Which of 10 crystals that contain aluminium has a density of 2.220 g/cm³, within 0.100 g/cm³? The density is calculated with r2SCAN+rVV10 in VASP, one candidate at a time.

The table lists the mean atomic mass of each candidate, which is already known:

\begin{tabular}{lr}
\hline
candidate & mean atomic mass (u) \\
\hline
AlB2AsN2 (Cm) & 25.26 \\
AlB3P2N2 (Pmm2) & 18.67 \\
Li2AlTl (Heusler) & 61.31 \\
AlSiPbH (P3m1) & 65.82 \\
Cs2Al2Sb2O7 (P-3m1) & 51.95 \\
InAlN2 (P3m1) & 42.45 \\
Al2PbB2O7 (R32) & 32.90 \\
GaAlN2 (P3m1) & 31.18 \\
AlB3N4 (P-6m2) & 14.43 \\
AlB2PN2 (Cm) & 17.93 \\
\hline
\end{tabular}

The choice is guided by earlier results. For crystals that contain aluminium, a higher mean atomic mass mostly means a higher density. For the first candidate, Cs2Al2Sb2O7, the density is 4.512 g/cm³. Since the result is too high, the next choice is AlB2AsN2, with a lower mean atomic mass of 25.26 u. The calculation gives 2.983 g/cm³. Too high. Next comes AlB3N4, whose mean atomic mass is lower at 14.43 u. Its result is 2.257 g/cm³. Its result meets the target of 2.220 g/cm³. This crystal is the answer.